## Search over thickness of a film with (001) faces for a target ionisation energy in In2WO6 (P4_2/mnm)

For In2WO6 (P4_2/mnm), the goal is an ionisation energy of 5.178 eV within 0.020 eV, and the thickness of a film with (001) faces that gives it is sought through PBE calculations in VASP. The available settings were limited to 4.8, 9.6, 14.5 and 19.3 Å.

The search begins at 9.6 Å, with a result of 4.925 eV. This is too low, and one run does not show which way to go, so a second run is made at 4.8 Å. It gives 5.172 eV. That result lies close enough to 5.178 eV, so no further run is needed.